Our goal is to find, among 12 crystals of space group P4/mmm, a crystal with a formation energy of -1.125 eV/atom, to within 0.100 eV/atom. The formation energy is calculated with PBE in CP2K 2026.2, one candidate at a time. Here is the mean nearest-neighbour distance for each candidate, known from earlier calculations:

```
candidate  mean nearest-neighbour distance (Å)
CaOsSeO2                                 2.262
TiTa2Ru3                                 2.706
LaNbSn2O6                                2.270
Ba2TaFeO6                                2.160
CaHf2PbO6                                2.220
Ca2TaInO6                                2.137
NbAlMo2                                  2.716
LaIn2Sn                                  3.342
ZrMoCN                                   2.220
BaHf2PbO6                                2.252
KCu4Se3                                  2.591
WSO2                                     2.017
```

Earlier results give a useful rule for crystals of space group P4/mmm: where the mean nearest-neighbour distance is larger, the formation energy is mostly higher as well. We let this guide the choice.

We start with BaHf2PbO6, and its formation energy comes out as -3.021 eV/atom. With the value below the target, NbAlMo2 is tried next for its larger mean nearest-neighbour distance of 2.716 Å. The result is -0.060 eV/atom. A straight line through the last two results puts the target at a mean nearest-neighbour distance of about 2.549 Å. Of the crystals left, KCu4Se3 comes closest with 2.591 Å, and it gives -0.348 eV/atom. From the last two results, a straight line says we need a mean nearest-neighbour distance of roughly 2.254 Å. Among the remaining crystals, CaOsSeO2 is nearest with 2.262 Å. Its result is -1.139 eV/atom. That settles it: this is the crystal we were looking for, found after four runs.